Searching among crystals of space group R3m that contain oxygen for a wanted shear modulus

Our goal is a shear modulus of 16 GPa, within 2 GPa, and the candidates are 11 crystals of space group R3m that contain oxygen. Each is calculated separately with PBEsol using Quantum ESPRESSO. Each candidate's formation energy is available from earlier calculations, and the table that follows sets these values side by side.

| candidate | formation energy (eV/atom) |
|---|---|
| YAsO3 | −2.443 |
| TlNO3 | −0.656 |
| K2IBrO6 | −0.878 |
| HfGeO3 | −2.573 |
| Rb2IBrO6 | −0.890 |
| InNO3 | −0.568 |
| CsClO3 | −0.866 |
| CsRbBr2O6 | −0.724 |
| ScInO3 | −2.578 |
| BaCO3 | −2.341 |
| Sc2ZnO4 | −2.967 |

Since earlier results for crystals of space group R3m that contain oxygen show that a higher formation energy mostly goes with a lower shear modulus, the formation energy of each candidate serves as a guide in choosing which one to try. The search begins with Sc2ZnO4, which yields 58 GPa. Being above the target, the result points toward a higher formation energy, so we calculate Rb2IBrO6 (−0.890 eV/atom) and find 15 GPa. This crystal is therefore the one the search was looking for.